Lattice parameter a of TiMo3Ge8 (Pm) as a function of share of Mo replaced by W

At which share of Mo replaced by W does the lattice parameter a of TiMo3Ge8 (Pm) reach 6.3616 Å, within 0.0010 Å? Calculations with PET-MAD-S 1.6 in UPET answer this. The choice of setting is limited to 0, 33.3, 66.7 and 100 %.

At 66.7 %, the first run gives 6.3576 Å. Too low. One point cannot show the direction. We try 0 % and get 6.3358 Å. That step went the wrong way. A run at 100 %, on the other side, gives 6.3638 Å. No available setting hits 6.3616 Å. It lies between the results for 66.7 % and 100 %, and both are outside the tolerance. The best is 100 %, with 6.3638 Å. A straight line between the two results gives about 88 %.

The table below lists all runs in the order in which they were made.

```
share replaced (%)   a (Å)
66.7                6.3576
0                   6.3358
100                 6.3638
```